Calculations with PBEsol, performed in Elk, are used to find the pressure at which Li2S (antifluorite) has a band gap of 3.21 eV, allowing a deviation of 0.01 eV. Calculations are available only at the settings 0, 3, 6 and 12 GPa.

The initial run is made at 3 GPa and gives 3.15 eV. The first result falls short of the target. To learn which way the value changes, a second run is made at 12 GPa, and it yields 2.99 eV. A straight line through the last two runs reaches the target at about -0.4 GPa. The nearest available setting is 0 GPa, which gives 3.21 eV. Since this value is within the tolerance of the target value, no further runs are needed.